# Biaxial strain in the (001) plane needed for a given minimum direct gap in MgZnO2 (I-42d)

The question here is at which biaxial strain in the (001) plane the minimum direct gap of MgZnO2 (I-42d) reaches 3.836 eV, within 0.006 eV. It is answered with G0W0@PBE calculations in VASP. Atomic positions and cells were taken from a prior relaxation with PBEsol. Calculations for this entry are available only at -0.75, 0, +0.75 and +1.5 %.

Starting at 0 %, the calculation gives 3.808 eV.

This is too low, and since a single run does not show which way to go, a second one is made at +0.75 %, giving 3.760 eV.

Taking a straight line through the previous two runs, the target falls at about -0.44 %, and the closest setting that can be used, -0.75 %, produces 3.838 eV.

The value is close enough to the target of 3.836 eV, which ends the search after three runs.